**Searching crystals that contain indium for a wanted value of band gap**

We searched among 12 crystals that contain indium for one with a band gap of 1.376 eV, within 0.070 eV, calculating the band gap of one candidate at a time with r2SCAN in GPAW. All crystal structures had been relaxed beforehand with PBEsol. Before any runs were made, the mean atomic mass of every candidate was available, and the table listed it.

| candidate | structure | mean atomic mass (u) |
|---|---|---|
| In3Bi | Fm-3m | 138.36 |
| In3Sb2As | P3m1 | 110.48 |
| InAgAu | half-Heusler | 139.89 |
| GaInP2 | P3m1 | 61.62 |
| LuInCu2 | Heusler | 104.22 |
| Sc2InN3 | I4/mmm | 41.13 |
| Al3GaInAs5 | Cm | 64.01 |
| Hf2In3Au3 | Amm2 | 161.54 |
| Al3InAs3P | Cm | 56.44 |
| In4SeS3 | Pm | 79.30 |
| Al3Ga4InP8 | Pm | 45.15 |
| In2Te5 | I4/m | 123.95 |

Earlier data on crystals that contain indium showed a higher mean atomic mass mostly paired with a smaller band gap. The next candidate was chosen with this in mind.

For the first candidate, Al3Ga4InP8, the calculation gave 1.855 eV.

Since the last result was too high, a candidate with a higher mean atomic mass was taken. For In4SeS3 (79.30 u), 1.070 eV was obtained.

According to a straight line through the two latest points, the target corresponded to a mean atomic mass near 65.99 u. We chose Al3GaInAs5, whose mean atomic mass of 64.01 u came closest, and obtained 1.494 eV.

After three runs, the search was stopped. The results gathered and the guiding rule placed the mean atomic mass of the wanted crystal between 64.01 u and 79.30 u, but no remaining candidate had a value there. Of the crystals computed, Al3GaInAs5 came closest, with 1.494 eV.